For SnPbO2 (R3m), we search for the biaxial strain in the (0001) plane that gives an in-plane stress of 1.733 GPa, within 0.200 GPa. Each run uses PBE in VASP 6.6.1. We pick the answer from -3, -1.5, +1.5 and +3 %, because those are the only settings we can run.

Our first run uses -1.5 % and returns -1.451 GPa. So far the result is too low. We know that more stretching needs more tensile stress, so the next run uses +1.5 % and gives 1.080 GPa. The last step goes the right way but not far enough, so we continue to +3 %. It gives 1.745 GPa. That is within the tolerance, so no further runs are needed.